Using VASP 6.6.1 at the PBEsol level, I search for the pressure that brings the lattice thermal conductivity at 300 K of GaAl3N4 (P-43m) to 166.6 W/(m K), with a tolerance of 3.0 W/(m K). Calculations were feasible at 0, 5, 10 and 20 GPa and at no other setting.

I begin at 0 GPa, where I find 115.2 W/(m K). I began at an extreme of the setting range and obtained a value below the target. That left settings on one side only, and I continued with 5 GPa, which yielded 132.1 W/(m K).

Drawing a straight line through the two most recent results, I place the target at about 15.2 GPa. The calculation at 20 GPa, the closest setting available, yields 165.7 W/(m K). This is close enough to 166.6 W/(m K) to meet the tolerance, and I stopped there.

The runs are summarized below in the order in which they were made.

| pressure (GPa) | lattice thermal conductivity at 300 K (W/(m K)) |
|---|---|
| 0 | 115.2 |
| 5 | 132.1 |
| 20 | 165.7 |